This section follows a search for the biaxial strain in the (0001) plane that brings the density of Zr2Hf2SnS10 (P-3m1) to 5.02 g/cm³, with a tolerance of 0.01 g/cm³, based on PBE+D3(BJ) runs in VASP. Runs are available at -0.75, 0, +0.75 and +1.5 % and at no other settings, which means the setting in question can only be one of these.

The initial run is made at 0 % and gives 4.96 g/cm³. It is known that stretching a crystal usually lowers its density. With the current value too low, this pointed the search toward -0.75 %, and the run there gave 5.02 g/cm³. This satisfies the tolerance, and the search is complete.